Using G0W0@PBE in VASP, I searched 12 crystals that contain indium for a band gap of 0.94 eV, within 0.05 eV, one calculation at a time. The geometries were relaxed beforehand, using PBE+D3(BJ). The mean atomic mass is already known for all candidates, as listed here:

| candidate | structure | mean atomic mass (u) |
|---|---|---|
| LiInNCl | R3m | 43 |
| GaInTe2 | P-6m2 | 110 |
| GaIn3TeSe3 | P3m1 | 97 |
| Ga3InSe2S2 | P3m1 | 68 |
| InTe | P-6m2 | 121 |
| InSe | P6_3/mmc | 97 |
| GaInSe2 | P-3m1 | 86 |
| In4Se3S | Pm | 91 |
| ScInTeSe2 | R3m | 89 |
| GaIn3Se4 | P1 | 91 |
| GaInTeSe | R3m | 98 |
| AlInO3 | R3m | 38 |

To pick the next candidate, I leaned on a pattern seen in earlier results for crystals that contain indium: where the mean atomic mass is higher, the band gap is mostly smaller.

I began with GaInTe2 and got 0.78 eV. The value is too low, so the next candidate has a lower mean atomic mass: GaInTeSe, at 98 u, giving 0.00 eV. With GaInTeSe, the value went the wrong way despite the rule of thumb. Clearly the mean atomic mass is not the whole story, and the search continues. Since the value is too low, I chose LiInNCl, with a mean atomic mass of 43 u, which is lower. The result is 1.84 eV. Fitting a straight line to the last two results suggests a mean atomic mass of about 70 u. The nearest remaining candidate, Ga3InSe2S2 with 68 u, gives 1.83 eV. The result is above the target, so I picked InSe, whose mean atomic mass is higher at 97 u. It gives 0.93 eV. This is the crystal I was looking for, and the search ends after five runs.